I looked for one of 11 crystals of space group P4/mmm with a mean nearest-neighbour distance of 2.6230 Å within 0.0300 Å, calculating the candidates one by one with MACE-MPA-0 in MACE.

The mean atomic mass of each candidate, which was already available, is shown in the table that follows.

| candidate | mean atomic mass (u) |
|---|---|
| PtRu | 148.1 |
| Ca2HfTiO6 | 40.3 |
| Nb5Mo3 | 94.0 |
| BaSrHf2O6 | 67.8 |
| Al5NiW2 | 70.2 |
| MnFe2Co2Ni | 57.2 |
| Pt2B | 133.7 |
| Ba2Ca2MgPd3O8 | 51.6 |
| Ba3Hf2TiO9 | 64.1 |
| Gd4BiSbS4 | 108.8 |
| SrSc2HfO6 | 45.2 |

Past results for crystals of space group P4/mmm show the mean atomic mass and mean nearest-neighbour distance rising together for the most part, with a higher mean atomic mass generally meaning a larger mean nearest-neighbour distance. That shaped the order of the search.

Ba2Ca2MgPd3O8 was calculated first and gave a mean nearest-neighbour distance of 2.1519 Å.

The value falls short, which calls for a higher mean atomic mass. Gd4BiSbS4, with 108.8 u, gave 2.8973 Å.

A straight line through the last two results puts the target at a mean atomic mass of about 87.8 u. Of those left, Nb5Mo3 comes nearest with 94.0 u, and it gave 2.7840 Å.

Drawing a straight line through the two latest results gives about 73.0 u for the mean atomic mass. Al5NiW2, at 70.2 u, is the nearest of the remaining crystals, and its result was 2.6389 Å.

So this is the crystal in question, and the search ended after four runs.